# Which shear strain between [001] and [010] brings the band gap of SrLa2HfO6 (P2_1/c) to a set value

Using WC in SIESTA 5.4.2, we calculate the band gap of SrLa2HfO6 (P2_1/c) at several values of the shear strain between [001] and [010] until it reaches 4.423 eV, within 0.005 eV. The geometries were taken from an earlier relaxation with LDA, a method different from the one used here. Here the available settings are 0, +1.2, +2.4 and +3.6 %, and results exist for no others.

The first run, at +3.6 %, gives 4.332 eV. We started at one end of the available settings, and the value there is too low. Only the settings on the opposite side can help, so the next run uses +1.2 % and yields 4.422 eV. The result agrees with 4.423 eV to within the tolerance, and no further runs are needed.